Which of 13 crystals of space group P6_3/mmc has a formation energy of -0.4347 eV/atom, within 0.0700 eV/atom? The formation energy is calculated with r2SCAN in VASP 6.6.1, one candidate at a time. Mean nearest-neighbour distance for each candidate, from earlier calculations:

<table>
<tr><th>candidate</th><th>mean nearest-neighbour distance (Å)</th></tr>
<tr><td>LuAl3</td><td>2.81</td></tr>
<tr><td>Cr2AlGe</td><td>2.57</td></tr>
<tr><td>SrMnO3</td><td>2.06</td></tr>
<tr><td>ScOs2</td><td>2.69</td></tr>
<tr><td>Hf2SnC</td><td>2.47</td></tr>
<tr><td>Ir2Si</td><td>2.51</td></tr>
<tr><td>Zr3CN2</td><td>2.30</td></tr>
<tr><td>Ti3SnC2</td><td>2.26</td></tr>
<tr><td>Al2Re</td><td>2.54</td></tr>
<tr><td>TiAlAu</td><td>2.66</td></tr>
<tr><td>MgZn2</td><td>2.69</td></tr>
<tr><td>YbMg2</td><td>3.23</td></tr>
<tr><td>LiSiPb</td><td>2.90</td></tr>
</table>

Earlier results for crystals of space group P6_3/mmc show that those with a larger mean nearest-neighbour distance mostly have a higher formation energy. Used this to choose the next candidate. First candidate: Ti3SnC2, formation energy -0.9345 eV/atom. Result below target. Next candidate Hf2SnC, whose mean nearest-neighbour distance of 2.47 Å is larger. It gives -0.8797 eV/atom. The value is too low, so the next pick has a larger mean nearest-neighbour distance. TiAlAu, with 2.66 Å, gives -0.5519 eV/atom. Going to a larger mean nearest-neighbour distance because the value is too low: ScOs2, mean nearest-neighbour distance 2.69 Å, result -0.4505 eV/atom. Match found: this is the crystal that was looked for. Search closed.